# Dependence of the density of Sr2HfSnO6 (C2/m) on biaxial strain in the (001) plane

The aim is to find the biaxial strain in the (001) plane at which the density of Sr2HfSnO6 (C2/m) reaches 6.74 g/cm³, within 0.01 g/cm³. This is determined with PBE calculations in VASP 6.6.1. Runs are available at -1, 0, +1 and +2 % and at no intermediate or further settings.

Starting at -1 %, the calculated value is 6.92 g/cm³. It is known that stretching a crystal usually lowers its density. With the current value too high, this points to +1 % as the next setting. The run gave 6.74 g/cm³. The target is reached at +1 %, where the value is 6.74 g/cm³.